**Locating a specified effective hole mass among crystals of space group Imm2**

Among 13 crystals of space group Imm2, the search looks for one with an effective hole mass of 0.72 mₑ, within 0.07 mₑ. Each candidate is calculated separately with PBE in GPAW.

For each candidate, the band gap is already known from earlier calculations:

```
candidate,band gap (eV)
ScPb2BiO6,1.5
HfTi2GeO8,1.5
Al4InSb5,0.8
Al3AsP2,1.5
NaLiC2,3.5
B3P2N,0.7
Si2PbC3,0.8
Zr3Sn3N8,1.0
MnZn2Te3,0.5
HfTiPb2O6,2.4
Mg4H5F3,4.4
Mg4H3F5,5.1
Sc2GeSe2S2,0.6
```

The choice of candidate follows a trend from earlier results for crystals of space group Imm2: where the band gap is larger, the effective hole mass is mostly larger as well. The first run, for B3P2N, yields an effective hole mass of 0.29 mₑ. Too low. The next candidate, ScPb2BiO6, has a larger band gap of 1.5 eV and gives 0.95 mₑ. Linear estimate from the last two results: a band gap of about 1.2 eV. Nearest candidate left: Zr3Sn3N8, with 1.0 eV, giving 0.71 mₑ. This crystal meets the target of 0.72 mₑ, found after three runs.